# Finding the pressure that gives AlCu2Au (Heusler) the minimum optical phonon frequency I want

The aim is to locate the pressure for which the minimum optical phonon frequency of AlCu2Au (Heusler) comes to 152.9 cm⁻¹ within 1.0 cm⁻¹, using EAM in LAMMPS. Only 0, 2.5, 5 and 7.5 GPa are available as settings for the runs.

A first calculation at 7.5 GPa comes out at 168.6 cm⁻¹. The first run used the setting at the very end of the range, and its result was too high, so the search continued with the settings on the only side left, beginning with 2.5 GPa. It gave 153.4 cm⁻¹. This is close enough to the target of 152.9 cm⁻¹, and the search ends after two runs.